## Screening crystals that contain tin by band gap

Using GPAW with local orbitals with PBEsol, the band gap is calculated for one candidate at a time, to find which of 13 crystals that contain tin has a value of 0.64 eV, within 0.08 eV. A separate method, HSE06, was used to relax the crystal structures before these calculations were made.

The table below lists the known mean atomic mass for each of the candidates.

| candidate | mean atomic mass (u) |
|---|---|
| ZnIn2SnP4 (Amm2) | 67 |
| ZnSnP2 (I-42d) | 62 |
| Si2SnO6 (C222) | 30 |
| ZnSnAs2 (I-42d) | 83 |
| ZnIn2SnP4 (I-42m) | 67 |
| Zn2Cu4GeSnSe8 (C2) | 76 |
| SnO2 (P6_222) | 50 |
| MgSn2SeS2 (I4/mmm) | 67 |
| ZnIn2SnP4 (Pmm2) | 67 |
| SiSn6O8 (F-43m) | 58 |
| Cu2ZnSnS4 (I-4) | 55 |
| ZnSnAsP (P-4) | 72 |
| ZnSnAsP (I2_12_12_1) | 72 |

For crystals that contain tin, previous calculations suggest that a higher mean atomic mass usually goes together with a smaller value of the band gap. The search made use of this trend. The first calculation is for ZnSnP2 and gives 0.80 eV. Since the result is above the target, a crystal with a higher mean atomic mass is chosen next. This is ZnIn2SnP4 (I-42m), whose mean atomic mass is 67 u, and it gives 0.64 eV. ZnIn2SnP4 (I-42m) reaches the target, with a value of 0.64 eV. In total, two runs were needed.